Ta2N (P-31m): share of N replaced by C required for a given Debye temperature

Calculations with PET-MAD-S 1.6 in UPET were used to find at which share of N replaced by C the Debye temperature of Ta2N (P-31m) came to 393.9 K, within 2.0 K. The available settings were limited to 0, 33.3, 66.7 and 100 %, and no runs were made at other values.

The first run, at 66.7 %, gave 406.9 K. With the result too high and no direction yet known, the next run was placed at 0 %. It gave 378.4 K.

The straight line through the two most recent results crossed the target near 36 %. At 33.3 %, the nearest available setting, the result was 392.8 K. This met the tolerance, and the search stopped after three runs.